Which of the crystals that contain oxygen has the wanted band gap

The search covers 12 crystals that contain oxygen for a band gap of 3.9 eV, within 0.3 eV. Each candidate is run separately with r2SCAN in the unnamed code. The table lists the mean nearest-neighbour distance of each candidate, as known from earlier calculations.

| candidate | structure | mean nearest-neighbour distance (Å) |
|---|---|---|
| GeO2 | P2_1/c | 1.736 |
| CaSO4 | Cmcm | 1.624 |
| TaO | rock salt | 2.231 |
| K4MoCO6 | C2 | 1.918 |
| GaAgO2 | I-42d | 1.978 |
| CO2 | P2_1/c | 1.365 |
| Ba3Tl2O6 | I4/mmm | 2.300 |
| Rb2Ag2SiGeO6 | C2 | 1.940 |
| Mg3Zn2O5 | Immm | 2.101 |
| BaAuO2 | C2/m | 2.193 |
| Sr2NbSnO6 | P4/mmm | 2.193 |
| HfNb3O8 | P-42m | 2.004 |

Among crystals that contain oxygen, those whose mean nearest-neighbour distance is larger have mostly shown a smaller band gap in earlier results. The search uses this as a guide. First up is HfNb3O8, at 0.0 eV. To go up, the next choice is CaSO4, whose mean nearest-neighbour distance of 1.624 Å is smaller. It gives 6.9 eV. A straight line through the two latest results reaches the target at a mean nearest-neighbour distance of about 1.789 Å. Next is GeO2, the closest left at 1.736 Å, giving 3.9 eV. That matches the target of 3.9 eV, so this is the crystal sought, found after three runs.